### Which biaxial strain in the (0001) plane gives MgZnSeS (P3m1) the wanted band gap

Target: a band gap of 3.438 eV ± 0.010 eV for MgZnSeS (P3m1), by adjusting the biaxial strain in the (0001) plane. Calculations: GLLB-SC, GPAW. All calculations start from structures relaxed with PBEsol. Runs are only possible at the settings -1.2, 0, +1.2 and +2.4 %.

Starting at -1.2 %, the result is 3.488 eV. +1.2 % is tried next and gives 3.371 eV. It was the only direction left, because the first run used an extreme setting and its value was too high.

The last two runs, joined by a straight line, point to about -0.2 %. The closest setting we can use is 0 %, giving 3.442 eV. This meets the target of 3.438 eV within tolerance, and the search ends after three runs in total.